The aim is the biaxial strain in the (0001) plane that brings the mean nearest-neighbour distance of GaN (wurtzite) to 1.934 Å, within 0.002 Å. Calculations with PBEsol in Quantum ESPRESSO 7.5 answer this. Runs exist for -3, -2, -1 and 0 % and for no other setting.

At 0 %, the first run yields 1.946 Å. -2 % is chosen next because the value is too high and stretching a crystal usually moves its atoms apart. It gives 1.923 Å.

A linear estimate from the last two runs puts the target at about -1.0 %. The nearest setting available is -1 %, which gives 1.934 Å. The target of 1.934 Å is thus met within tolerance, after three runs.